For PbTe (rock salt), I searched for the share of Pb replaced by Sn that gives a mean nearest-neighbour distance of 3.2403 Å within 0.0040 Å, using HSE06 in the unnamed code. Only 0, 25, 50, 75 and 100 % can be run, and nothing in between.

At 100 % the result is 3.1772 Å. Too low at the extreme setting means the remaining settings are all on one side. The next run uses 75 % and returns 3.1990 Å.

A straight line through the last two runs hits the target at about 28 %. The nearest available setting is 25 %, which gives 3.2395 Å. That is close enough to 3.2403 Å to be within the tolerance, so no further runs are needed.